### Locating the strain along a shortest lattice vector under uniaxial stress that yields a desired band gap for BiSbSe3 (single layer)

We determine the strain along a shortest lattice vector under uniaxial stress at which BiSbSe3 (single layer) attains a band gap of 0.561 eV to within 0.010 eV, using PBEsol in FLEUR. All structures had been relaxed with PBE prior to these calculations. Only the settings -2, -1, 0, +1 and +2 % are admissible for the calculations.

The first run, at +1 %, gives 0.535 eV. Too low, but a single point leaves the direction open, so a second run follows at -1 %. It yields 0.597 eV. From a straight line through the last two runs, the target lies near +0.2 %. Running at the nearest setting, 0 %, yields 0.584 eV. Neither 0 % nor +1 %, which are neighbours in the set of available settings, reaches the target of 0.561 eV within the tolerance, although their results lie on opposite sides of it. 0 % gives the closest value, 0.584 eV. A linear estimate places the target at roughly +0.5 %.

All runs described above are listed below in the order performed.

```
strain (%),band gap (eV)
1,0.535
-1,0.597
0,0.584
```